Adjusting strain along [0001] under uniaxial stress to reach a target mean nearest-neighbour distance in ZrSi3O8 (P3)

The aim of this series is to determine at which strain along [0001] under uniaxial stress the mean nearest-neighbour distance of ZrSi3O8 (P3) reaches 1.6390 Å, within 0.0004 Å. Calculations with rigid-ion Morse in LAMMPS are used to answer this. The available settings are limited to -0.8, 0, +0.8 and +1.6 %, and calculations at intermediate values are not possible.

The initial run was made at +1.6 % and produced 1.6442 Å.

Because stretching a crystal usually moves its atoms apart, a value that is too high indicates which side of the range to pursue. The run at 0 % was chosen on that basis and yields 1.6390 Å. This value agrees with the target of 1.6390 Å within the tolerance, and the search ends here.